Sought: the shear strain between [110] and [001] that gives GaAlN2 (P-4m2) a mean nearest-neighbour distance of 1.9039 Å ± 0.0006 Å. Method: WC. Program: SIESTA 5.4.2. Calculations are available only at 0, +1.5, +3 and +4.5 %.

Run 1: 0 %, result 1.9152 Å. The value from the first run, taken at the outermost setting, was too high. This left one side of the range open, and +1.5 % was tried next, with the result 1.9112 Å.

A straight line through the last two results puts the target near +4.2 %. At +4.5 %, the nearest setting available, the value is 1.9041 Å. This meets the target within the tolerance. No further runs were made.

All runs described above are listed below in the order in which they were carried out.

```
strain (%)  mean nearest-neighbour distance (Å)
0                                        1.9152
1.5                                      1.9112
4.5                                      1.9041
```